**Screening films with (11-20) faces that contain tellurium for a required ionisation energy**

This search covers 9 films with (11-20) faces that contain tellurium. The goal is an ionisation energy of 5.59 eV within 0.03 eV, and candidates are calculated one after another using LDA in GPAW 26.7.0. The structures used here were first relaxed with PBE. The tabulated values were then calculated on those fixed structures. Earlier calculations give the following values of band gap for the candidates:

| candidate | crystal structure | film | band gap (eV) |
|---|---|---|---|
| CdPbTeSe(11-20) | R3m | 8.7 Å | 1.558 |
| HgZnTe2(11-20) | R3m | 11.3 Å | 0.726 |
| Pb2TeSe(11-20) | R-3m | 4.5 Å | 1.308 |
| ZnTe(11-20) | wurtzite | 8.7 Å | 1.908 |
| ZnCd2Te3(11-20) | P3m1 | 9.2 Å | 1.372 |
| Mg3TeSeS(11-20) | P3m1 | 8.6 Å | 2.142 |
| MgCd2Te2Se(11-20) | P3m1 | 4.5 Å | 2.133 |
| BeCdHgTe3(11-20) | P3m1 | 8.9 Å | 1.163 |
| Mg4Te3Se(11-20) | P3m1 | 11.3 Å | 2.268 |

We rely on a trend seen earlier for films with (11-20) faces that contain tellurium: where the band gap is larger, the ionisation energy is mostly higher as well. This helps decide which candidate comes next. First up is Mg4Te3Se(11-20), with a calculated ionisation energy of 6.09 eV. Since the value is too high, the next choice is CdPbTeSe(11-20), whose band gap of 1.558 eV is smaller. It yields 5.27 eV. According to a straight line through the two most recent results, the target corresponds to a band gap of about 1.835 eV. The candidate closest to this value is ZnTe(11-20), with 1.908 eV, and it produces 5.61 eV. That result is within the tolerance, so this crystal is the one sought.